### Pressure required for a target volume per atom of FePd2Pt (Heusler)

Target: a volume per atom of 13.19 Å³ for FePd2Pt (Heusler), within 0.03 Å³, set by pressure. Runs use EAM in LAMMPS. The choice of setting is restricted to 0, 2, 4, 6 and 8 GPa.

The search begins at 0 GPa, giving 13.69 Å³. With the value too high and given that pressure lowers the volume per atom, the next run uses 2 GPa. It gives 13.55 Å³. By a straight line through the last two results, the target lies at about 7.1 GPa. Run at the nearest setting, 8 GPa: 13.17 Å³. This meets the target within the tolerance, and no further runs are needed.